The question for Sn3N4 (P6_3/m) is which share of Sn replaced by Ge puts its mean nearest-neighbour distance at 1.9835 Å, allowing 0.0100 Å either way. We find out with PBEsol calculations in VASP. Only the settings 0, 16.7, 66.7, 83.3 and 100 % were available for the calculations.

At 83.3 %, the first calculation gives 1.8497 Å. That is too low, and one run does not tell us which way to go, so a second run follows at 100 %. It gives 1.8355 Å.

The step went in the wrong direction. We turn around and run at 66.7 %, which gives 1.8645 Å. The step helped but fell short, so we push on to 16.7 %. The result is 1.9783 Å. That is close enough to the target of 1.9835 Å, and the search stops after four runs.